Calculations with PBEsol in VASP are used to answer one question: at which biaxial strain in the (10-10) plane does Al3InO6 (R3) reach a minimum direct gap of 3.693 eV, within 0.020 eV? Only a fixed set of settings can be run: -0.75, 0, +0.75 and +1.5 %.

A first calculation at 0 % gives 3.721 eV. The result is too high, but one point alone does not show the direction. A second run at +1.5 % gives 3.557 eV.

The runs at 0 % and +1.5 % bracket the target. A run at +0.75 %, which lies between them, gives 3.645 eV. The settings 0 % and +0.75 % are neighbours, and the target of 3.693 eV lies between their results. Neither result is within the tolerance, though. The closest is 0 %, with 3.721 eV. A straight line between the two results reaches the target at about +0.28 %.